# Tuning the in-plane stress of NaLaTi2O6 (I-42m) by varying the biaxial strain in the (100) plane

The aim of this part was to find the biaxial strain in the (100) plane at which the in-plane stress of NaLaTi2O6 (I-42m) reached 3.9 GPa, within 0.9 GPa. To answer this, calculations were run with PBEsol in CP2K. Because runs were possible at -2.4, -1.2, +1.2 and +2.4 % only, the search was restricted to this set of settings.

I started at +2.4 %, which gave 7.8 GPa. At this point the value was too high. From physics, more stretching needs more tensile stress. Following this, -1.2 % was run next and gave -4.7 GPa. A linear estimate from the last two runs put the target at about +1.3 %. The closest setting available was +1.2 %, and the run there gave 4.2 GPa. This met the target of 3.9 GPa within the tolerance, so the search was complete.